Which of 10 crystals of space group R3m has a minimum direct gap of 5.744 eV within 0.100 eV? The minimum direct gap is calculated with r2SCAN in the unnamed code, one candidate at a time. From earlier calculations, the candidates have the following mean nearest-neighbour distances.

```
candidate    mean nearest-neighbour distance (Å)
In7As5P2                                   2.606
AlIn4As2P3                                 2.520
Mg2ZnCd2Te5                                2.761
Cd2TeS                                     2.621
AlGa3InN5                                  1.943
CsClO3                                     1.841
AlInAs2                                    2.501
Sn4PbTe2S3                                 2.922
Al7As5P2                                   2.419
Si4GeC5                                    1.894
```

Earlier results for crystals of space group R3m show that those with a larger mean nearest-neighbour distance mostly have a smaller minimum direct gap, which guides the choice.

1. The first candidate, AlInAs2, gives 1.063 eV.
2. Since the result is too low, we turn to a smaller mean nearest-neighbour distance and take CsClO3 (1.841 Å). It gives 5.786 eV.

It is thus the crystal sought, identified after two runs.